We look for the biaxial strain in the (110) plane that brings the volume per atom of AlN (rock salt) to 8.237 Å³, within 0.030 Å³, using PBE calculations in SIESTA 5.4.2. The accessible settings are limited to -4.5, -3, -1.5 and 0 %.

A first run at 0 % yields 8.463 Å³. -1.5 % is chosen next, because the value is too high and stretching a crystal usually gives it more volume. It gives 8.241 Å³. That is within the tolerance. The search stops here, after two runs.